**Searching crystals that contain indium for a given elastic constant C11**

Among 13 crystals that contain indium, which one has an elastic constant C11 of 135.5 GPa to within 3.0 GPa? I find out by calculating candidates one by one with MACE-MPA-0, in MACE.

I list the volume per atom of each candidate as found in earlier calculations.

```
candidate,structure,volume per atom (Å³)
In2Ni,I4/mcm,18.888
ScInB4N6,P3m1,8.597
Al2In3As4P,R3m,26.336
InAgSO,P3m1,20.384
AlGaIn2Se6,P-6m2,25.249
InBAsN,R3m,15.443
Ba2NdIn,Heusler,39.911
In4C3,R-3m,17.337
InTe,rock salt,31.196
InCuSn2,P4/mmm,23.490
BaInAuAs2,P3m1,28.510
Al5In2,R-3m,19.594
InAu9SnSb,P4mm,19.560
```

Among crystals that contain indium, a larger volume per atom has mostly gone with a lower elastic constant C11 in earlier results. I let this guide which candidate to try.

Ba2NdIn comes first and gives 18.1 GPa. Since the result lies below the target, I choose a candidate with a smaller volume per atom. It is InTe (31.196 Å³), and the result is 66.5 GPa. A straight line through the last two results puts the target at a volume per atom of about 18.772 Å³. Of the candidates left, In2Ni comes nearest with 18.888 Å³, and it gives 136.5 GPa. So this is the crystal the search was meant to find.